# Finding the strain along a shortest lattice vector under uniaxial stress that gives As2Se3 (single layer) a chosen ionisation energy

This section asks what strain along a shortest lattice vector under uniaxial stress brings the ionisation energy of As2Se3 (single layer) to 5.05 eV. A tolerance of 0.01 eV applies, and the calculations use PBEsol in VASP 6.6.1. The accessible settings are limited to -2.4, -1.2, 0, +1.2 and +2.4 %.

At 0 %, the first calculation gives 5.13 eV. The result lies above the target. A single run gives no direction, so the next run is at -2.4 %. This yields 4.97 eV.

A straight line through the last two runs reaches the target at about -1.2 %. The nearest available setting is -1.2 %, which gives 5.05 eV. With this value the target is reached within the tolerance. The search is complete.

The complete sequence of runs is given in the table that follows.

| strain (%) | ionisation energy (eV) |
|---|---|
| 0 | 5.13 |
| -2.4 | 4.97 |
| -1.2 | 5.05 |